Screening crystals of two elements by volume per atom

The search looks among 13 crystals of two elements for one with a volume per atom of 36.037 Å³ ± 1.000 Å³. Candidates are calculated one by one with rev-vdW-DF2 in CP2K.

Known values of mean atomic mass for all candidates:

| candidate | mean atomic mass (u) |
|---|---|
| BiI3 (P-31m) | 147 |
| CdTe (wurtzite) | 120 |
| LiO8 (C2/m) | 15 |
| ScN (NiAs type) | 29 |
| SeS3 (Cmc2_1) | 44 |
| BAs (P6_3/mmc) | 43 |
| Ag3Pt (Cu3Au type) | 130 |
| SiC (Pmma) | 20 |
| GeO2 (I-42d) | 35 |
| Nb3Au (Pm-3n) | 119 |
| Nb3Sn (Pm-3n) | 99 |
| NbS (WC type) | 62 |
| ZrS2 (P6_3mc) | 52 |

The search draws on a trend seen earlier for crystals of two elements: a higher mean atomic mass mostly comes with a larger volume per atom.

We start with NbS: 15.756 Å³. The result falls short of the target. Moving to a higher mean atomic mass, we take BiI3 (147 u), which gives 44.022 Å³. The last two results, on a straight line, place the target near a mean atomic mass of 123 u. We take CdTe, the closest of the rest at 120 u, and obtain 36.233 Å³. This crystal fits the requirement within the tolerance, which completes the search after three runs.